## Finding the biaxial strain in the (001) plane that gives Cu3Ag (C2/m) a chosen Fermi velocity

For Cu3Ag (C2/m), we look for the biaxial strain in the (001) plane that gives a Fermi velocity of 9.968 ×10⁵ m/s (within 0.030 ×10⁵ m/s). Calculations with PBEsol in GPAW will tell us. Our choice is limited to -1.2, 0, +1.2 and +2.4 %. Any other setting is outside what we can compute.

We start at −1.2 %. The result is 10.481 ×10⁵ m/s. The first run sat at the edge of the available settings. Its result was too high, so every remaining candidate lies on one side. We try 0 % and get 10.229 ×10⁵ m/s.

Draw a straight line through the last two runs. It reaches the target at about +1.2 %. The nearest available setting is +1.2 %. It gives 9.949 ×10⁵ m/s. This is close enough to the target of 9.968 ×10⁵ m/s. We stop here.

All runs are collected in the following table. They appear in the order in which they were done.

```
strain (%)  mean Fermi velocity (×10⁵ m/s)
−1.2                                10.481
0                                   10.229
1.2                                  9.949
```